At which pressure does the density of GeBiSbTe4 (I-4m2) come to 6.800 g/cm³, within a tolerance of 0.010 g/cm³? To answer this, a series of r2SCAN calculations was run in the unnamed plane-wave code. Calculations are available only at 0, 0.5, 1 and 2 GPa, so the answer can be given only in terms of these settings.

At 0 GPa, the initial run produces 6.648 g/cm³. The value obtained so far is too low, and since pressure raises the density, the next run was placed at 0.5 GPa, which gave 6.723 g/cm³. A straight line through the last two runs reaches the target at about 1.01 GPa. The nearest available setting is 1 GPa, which gives 6.795 g/cm³. This lies within the tolerance of the target, and the search therefore ends here.